Of 14 films with (11-20) faces, I want the one whose surface energy is 0.8 J/m², within 0.1 J/m². Calculations with r2SCAN in the unnamed plane-wave code are done for one candidate at a time. Below, the candidates are listed with their mean nearest-neighbour distance, taken from earlier calculations.

```
candidate         crystal structure    film  mean nearest-neighbour distance (Å)
InHgPSe(11-20)                  R3m  10.5 Å                                 2.53
W2SiC(11-20)                  P-6m2   7.4 Å                                 2.20
Ga5As2P3(11-20)                 R3m   7.9 Å                                 2.35
Mg4Se3S(11-20)                P-6m2  11.1 Å                                 2.53
Li2NbBiO6(11-20)                R-3   7.9 Å                                 1.93
NiAs(11-20)               NiAs type   9.1 Å                                 2.33
ScIn3C3(11-20)                P-6m2   5.7 Å                                 2.15
Ta6C2N(11-20)                  P312  10.8 Å                                 2.11
TiTaCN(11-20)                   R3m   4.6 Å                                 2.09
MgZnSe2(11-20)                  R3m   8.3 Å                                 2.44
NbVC2(11-20)                  P-6m2   8.8 Å                                 2.04
NbN(11-20)                  WC type   7.3 Å                                 2.14
ScInO3(11-20)                   R3c  10.8 Å                                 2.05
Al4Sb3As(11-20)                 R3m  10.7 Å                                 2.57
```

Among films with (11-20) faces, the mean nearest-neighbour distance and the surface energy have mostly moved in opposite directions in earlier results: where the mean nearest-neighbour distance is larger, the surface energy is usually lower. The search uses this as a guide.

NbVC2(11-20) is calculated first and gives 2.5 J/m². Above target. The next choice is Ga5As2P3(11-20), with a larger mean nearest-neighbour distance of 2.35 Å, giving 0.8 J/m². With this, the crystal that meets the target of 0.8 J/m² is found, and the search ends.